# Finding the biaxial strain in the (0001) plane that gives MgI2 (CdI2 type) its desired volume per atom

Calculations with r2SCAN+rVV10, performed in VASP 6.6.1, are used to locate the biaxial strain in the (0001) plane at which MgI2 (CdI2 type) has a volume per atom of 33.572 Å³, within 0.080 Å³. Within this study, a crystal can be computed at -1.6, -0.8, 0, +0.8 and +1.6 % only.

A first calculation at 0 % yields 34.343 Å³.

It is well established that stretching a crystal usually gives it more volume. As the current result was too high, the setting -0.8 % was the sensible next choice, and it returned 33.949 Å³.

A straight line through the previous two results meets the target at approximately -1.57 %. Running at the nearest available setting, -1.6 %, gives 33.552 Å³.

That is close enough to the target of 33.572 Å³, so the search stops after three runs.